Biaxial strain in the (0001) plane and the mean nearest-neighbour distance of Zn2SeS (P3m1)

For Zn2SeS (P3m1), the biaxial strain in the (0001) plane is sought at which the mean nearest-neighbour distance equals 2.402 Å, with a tolerance of 0.001 Å. The values are obtained from calculations with Stillinger-Weber in LAMMPS. Only the settings 0, +1, +2 and +3 % are accessible to calculation.

An initial calculation at 0 % yields 2.382 Å.
It is known that stretching a crystal usually moves its atoms apart. As the value at this stage is too low, the search proceeds to +2 %, which gives 2.396 Å.
Drawing a straight line through the two most recent runs gives an estimate of about +2.9 %. Of the available settings, +3 % lies nearest, and the run there gives 2.402 Å.
The value falls within the accepted tolerance, which brings the search to an end after three runs.

For reference, the runs are tabulated below in the order of their execution.

| strain (%) | mean nearest-neighbour distance (Å) |
|---|---|
| 0 | 2.382 |
| 2 | 2.396 |
| 3 | 2.402 |